## Searching among films with (101) faces for a chosen work function

We look for a crystal with a work function of 4.6 eV, within 0.1 eV, among 12 films with (101) faces. Each candidate is calculated separately with r2SCAN, using VASP.

Earlier calculations provide the mean nearest-neighbour distance for every candidate. These values are collected in the following table.

```
candidate      crystal structure    film  mean nearest-neighbour distance (Å)
BaIr2B2(101)              I4/mmm   7.4 Å                                2.228
NiSi(101)                 P4/mmm  10.1 Å                                2.399
Zr2Ni(101)                I4/mcm   8.0 Å                                2.605
PtS(101)                P4_2/mmc   6.0 Å                                2.277
LaNi2As2(101)             I4/mmm  11.4 Å                                2.456
Al3Ru2(101)               I4/mmm  12.0 Å                                2.509
BaRh2As2(101)             I4/mmm  11.5 Å                                2.580
Hf2Ge(101)                I4/mcm   6.1 Å                                2.738
Zr2Fe(101)                I4/mcm   6.3 Å                                2.506
TiSb2(101)                I4/mcm   8.7 Å                                2.792
Zr2Ir(101)                I4/mcm   6.4 Å                                2.665
RhPb2(101)                I4/mcm  11.0 Å                                2.793
```

In earlier results for films with (101) faces, candidates with a larger mean nearest-neighbour distance have mostly had a smaller work function. This is used here to narrow the choice.

Starting with Al3Ru2(101), we obtain 3.9 eV.

The result lies below the target, so the next choice is PtS(101), with a smaller mean nearest-neighbour distance of 2.277 Å. This gives 5.8 eV.

A straight line through the last two results puts the target at a mean nearest-neighbour distance of about 2.424 Å. Of the candidates left, NiSi(101) (2.399 Å) comes nearest, and it gave 4.8 eV.

Joining the last two results with a straight line points to a mean nearest-neighbour distance of about 2.423 Å. Among those still untried, LaNi2As2(101) (2.456 Å) is nearest, and its result is 4.6 eV.

This is the crystal the search was looking for, so no further candidates need to be checked.